The task was to find the pressure at which the volume per atom of AlNi (CsCl type) reached 11.41 Å³, within 0.03 Å³. This was answered with calculations using PBE in VASP. The available settings were 0, 3, 6, 9 and 12 GPa, and no runs were made at other values.

We started at 0 GPa, which gave 12.11 Å³. The next setting followed from physics: pressure lowers the volume per atom. As the value was too high, we ran 3 GPa, which gave 11.89 Å³. A straight line through the last two runs reached the target at about 9.5 GPa. The nearest available setting was 9 GPa, which gave 11.51 Å³. Since the last step had not gone far enough, the next run was at 12 GPa. The result was 11.34 Å³. The target of 11.41 Å³ lay between the results for 9 GPa and 12 GPa, but neither came within the tolerance. The closest was 12 GPa, with 11.34 Å³. A straight line between the two results reached the target at about 10.8 GPa.